## Determination of the biaxial strain in the (100) plane at which ZrGeO4 (Pmn2_1) attains a prescribed mean nearest-neighbour distance

At which biaxial strain in the (100) plane does the mean nearest-neighbour distance of ZrGeO4 (Pmn2_1) come to 1.927 Å, within 0.003 Å? Calculations with r2SCAN, carried out in VASP 6.6.1, are used to answer this. A run may be performed at each of the settings -1.5, 0, +1.5 and +3 %, but at no other setting.

Starting at 0 %, the calculation gives 1.941 Å. With the value too high, the choice of the next setting follows from physics: stretching a crystal usually moves its atoms apart. The run at −1.5 % gives 1.925 Å. This lies within the tolerance of the target value, and no further runs are needed. If interpolated between the runs, the setting for exactly 1.927 Å is about −1.31 %.